### Screening crystals that contain niobium for a target elastic constant C13

The question was which of 12 crystals that contain niobium had an elastic constant C13 of 67.4 GPa, within 6.0 GPa. The elastic constant C13 was calculated with MACE-MPA-0 in MACE, one candidate at a time. Previous calculations supplied the volume per atom of all candidates, which are set out in the following table.

| candidate | structure | volume per atom (Å³) |
|---|---|---|
| NbAl5 | R-3c | 15.859 |
| Ba2LaNbCu2O8 | P4/mmm | 14.099 |
| TaNbVC3 | P3m1 | 10.612 |
| TiNbC | R3m | 13.725 |
| Nb2MnB2 | P4/mbm | 11.355 |
| Ta2NbVC4 | P4/mmm | 10.760 |
| Nb2SiN3 | P-3m1 | 10.122 |
| TaNbIn2Fe4 | R-3m | 14.836 |
| Nb3Co2Cu | P4/mmm | 14.571 |
| NbGeSnC | P3m1 | 18.513 |
| HfNbN2 | P4/mmm | 11.350 |
| HfNbNi6 | P-6m2 | 12.671 |

Earlier results for crystals that contain niobium had shown that those with a larger volume per atom mostly had a lower elastic constant C13, and this guided the choice.

The first candidate was HfNbN2, whose elastic constant C13 came out at 169.5 GPa. The value lay above the target. The next candidate therefore had a larger volume per atom: NbAl5, with 15.859 Å³, which gave 75.6 GPa. Too high a value led to NbGeSnC, whose volume per atom of 18.513 Å³ was larger. The calculation gave 66.9 GPa. It was thus the crystal that had been looked for, with a result matching the target of 67.4 GPa.